My goal was a minimum direct gap of 1.87 eV for CdPbI4 (P3m1), within 0.02 eV, by adjusting the biaxial strain in the (0001) plane. I did the calculations in CP2K at the LDA level. I can't choose the setting freely. The runs can be done at 0, +1.2, +2.4 and +3.6 % and at no other values.

The first calculation was at 0 %. It came out at 2.08 eV. The value from my first run was too high, and that run had used the last setting available in that direction. That left one side only, so I tried +2.4 % and got 1.91 eV.

I was heading the right way but hadn't reached the target, so I tried +3.6 % next. The result was 1.82 eV. I ended without a setting that works. +2.4 % and +3.6 % are adjacent settings whose results bracket 1.87 eV, yet both miss the tolerance. +2.4 % comes closest at 1.91 eV, and interpolating linearly puts the target near +2.9 %.

Below are all the runs I just described, in the order I made them.

| strain (%) | minimum direct gap (eV) |
|---|---|
| 0 | 2.08 |
| 2.4 | 1.91 |
| 3.6 | 1.82 |